Calculations with PBEsol in VASP were used to determine at which share of Ni replaced by Pd the mean nearest-neighbour distance of Co2Ni3Si10 (Immm) comes to 2.308 Å, within 0.003 Å. Runs are available at 0, 33.3, 66.7 and 100 % and at no other settings, which means the setting in question can only be one of these.

The search begins at 100 %, where the result is 2.345 Å.
The first run sat at one end of the available settings, and its value came out too high. That left settings on one side only, so the search moved to 66.7 %, which gave 2.324 Å.
A linear estimate from the last two results places the target near 41 %. The closest setting available is 33.3 %, where the value is 2.306 Å.
This lies within the tolerance, so the search ends here after three runs.